At which biaxial strain in the (0001) plane does the mean nearest-neighbour distance of VPtSe3S (P3m1) reach 2.484 Å, within 0.001 Å? Calculations with PBE+D3(BJ) in GPAW answer this. The available settings are limited to -1.6, -0.8, 0, +0.8 and +1.6 %.

A first calculation at 0 % yields 2.473 Å. So far the value was too low. The next setting, +1.6 %, lies on the side indicated by the fact that stretching a crystal usually moves its atoms apart. Its result was 2.484 Å. The target of 2.484 Å is met within the tolerance, and the search is complete.